At which biaxial strain in the (0001) plane does RbLaF4 (R-3m) reach a mean nearest-neighbour distance of 2.4005 Å, within 0.0006 Å? We settle this with LDA calculations done in VASP 6.6.1. We can run the calculation at -0.8, 0, +0.8 and +1.6 %, but not at settings between these values.

Our first calculation was done at 0 %. It gives 2.3961 Å.

Our current value was too low. Physics helps here: stretching a crystal usually moves its atoms apart. That fixes the side of the next setting, +0.8 %, and the run there gave 2.4002 Å. This lies close enough to the target value of 2.4005 Å, so no further runs are needed.